# Finding the share of Cd replaced by Zn that gives Cd3Se2S (R3) a chosen density

The aim here is to find the share of Cd replaced by Zn at which the density of Cd3Se2S (R3) comes to 4.90 g/cm³, within 0.03 g/cm³. Each step is a Stillinger-Weber calculation run in LAMMPS. Since calculations could be done at 0, 16.7, 66.7, 83.3 and 100 % only, the question must be answered among these values.

Starting at 66.7 %, we find 5.13 g/cm³. This is too high, and a single run does not tell us which way to move, so a second run is made at 100 %. It gives 4.89 g/cm³. Since this is within the tolerance of the target value, the search is complete after two runs. If we interpolate between the runs, we find that precisely 4.90 g/cm³ corresponds to about 98.6 %.